### Which biaxial strain in the (010) plane gives HfGe2SnO8 (Cmm2) the strain normal to the plane we want?

The task is to find the biaxial strain in the (010) plane at which HfGe2SnO8 (Cmm2) has a strain normal to the plane of −0.7 %, within 0.1 %. I use PBEsol in VASP 6.6.1 for the calculations. You can choose among -2.4, -1.2, +1.2 and +2.4 %, since these are the settings at which runs can be done.

Starting at −2.4 %, I obtain 0.8 %. The current result is too high. I use the fact that a crystal that is stretched in a plane usually gets thinner across it to choose the side, and run −1.2 %. The result is 0.4 %. I fit a straight line to the last two runs and read off about +2.1 %. The run at +2.4 %, the nearest available setting, gives −0.7 %. Close enough: the search finishes here, after three runs in total.